Calculations with PBEsol in VASP 6.6.1 were made, one candidate at a time, to find which of 11 crystals that contain aluminium had an elastic constant C11 of 286 GPa within 8 GPa.

The table below lists the volume per atom of each candidate, taken from earlier calculations.

```
candidate,structure,volume per atom (Å³)
AlGa2In2As5,R3m,24.91
AlGa2As2N,P3m1,18.34
AlAgTe2,P-4m2,29.94
Y2AlInN4,P-4m2,14.65
MnAl2Mo3,P4mm,14.27
Al2Ga3InP6,P-4m2,21.05
Al2Au,antifluorite,18.01
AlGaIn2O4,P-3m1,12.20
AlGa3Bi4,P-43m,31.82
AlCuAgIr,P3m1,14.18
Y2ScAlO6,P-6m2,12.52
```

Earlier results for crystals that contain aluminium showed that those with a larger volume per atom mostly had a lower elastic constant C11. This guided the choice of candidates. First, AlGa2In2As5 was calculated: 110 GPa. The value was below the target. A smaller volume per atom was needed, and AlGaIn2O4, at 12.20 Å³, gave 287 GPa. Its result matched 286 GPa within the tolerance, which made it the crystal looked for.